Which of the crystals that contain sulfur has the wanted minimum direct gap

The aim is to find, among 11 crystals that contain sulfur, one with a minimum direct gap of 1.18 eV, within 0.10 eV. Candidates are calculated one by one with TASK in VASP. Structures had been relaxed with HSE06 before these calculations.

The table lists the known mean atomic mass for each candidate.

| candidate | mean atomic mass (u) |
|---|---|
| Mg4Te3S (Cm) | 64 |
| Al2CuAsS2 (I-4m2) | 43 |
| SnS2 (Fd-3m) | 61 |
| GaCuS2 (R-3m) | 49 |
| Ca6SeS5 (P-62m) | 40 |
| Cu2HgGeS4 (I-42m) | 66 |
| GaInCu2S4 (I-4) | 55 |
| ZnAg2SnS4 (I-4) | 66 |
| Mg6SeS5 (P-62m) | 32 |
| Cd6SeS5 (P-62m) | 76 |
| Cd3Hg2SeS4 (I-4m2) | 95 |

In earlier results for crystals that contain sulfur, mean atomic mass and minimum direct gap mostly move in opposite directions. A candidate with a higher mean atomic mass is therefore expected to have a smaller minimum direct gap.

First: ZnAg2SnS4. Result: 1.66 eV. Too high. Next comes Cd6SeS5, with a higher mean atomic mass of 76 u. Result: 1.90 eV. Cd6SeS5 goes against the rule of thumb: its result lies further from the target. The mean atomic mass alone does not decide. The search goes on. Since the value is too high, Cd3Hg2SeS4 is tried next for its higher mean atomic mass of 95 u. It gives 1.15 eV. This crystal meets the target of 1.18 eV, and the search ends after three runs.